SiO2 (P6_322): search over biaxial strain in the (0001) plane for a target volume per atom

Calculations with PBE in VASP were used to find the biaxial strain in the (0001) plane that brought the volume per atom of SiO2 (P6_322) to 15.934 Å³, within 0.050 Å³. We could run the calculations at -1.2, 0, +1.2 and +2.4 %, and at no other settings.

Run 1 was made at 0 % and gave 16.282 Å³. So far the result was too high. It is known that stretching a crystal usually gives it more volume. On that basis −1.2 % was chosen next. It gave 15.922 Å³. The search ended here, since the result was inside the tolerance. Total: two runs. Interpolating between runs, exactly 15.934 Å³ would have been reached at about −1.16 %.